This section shows how the biaxial strain in the (100) plane needed for a minimum direct gap of 2.093 eV in SrTaNO2 (I4/mcm) can be found by calculation. We accept a deviation of 0.005 eV and use HSE06+D3(BJ) in the unnamed plane-wave code. The crystal structures used here had previously been relaxed with PBEsol. In the present case, a calculation can be run at 0, +1.5, +3 and +4.5 % only.

We begin at +4.5 % and obtain 1.850 eV. With the first run at an end of the range and its result too low, the remaining candidates lie on one side. +1.5 % is run next and gives 2.078 eV.

The change went the right way but fell short. A further step, to 0 %, yields 2.101 eV. The results for 0 % and +1.5 % bracket the target of 2.093 eV, and there is no setting between them. Neither result lies within the tolerance. The best we can report is 0 %, which gives 2.101 eV, together with a linear estimate of about +0.5 % for the setting that would meet the target.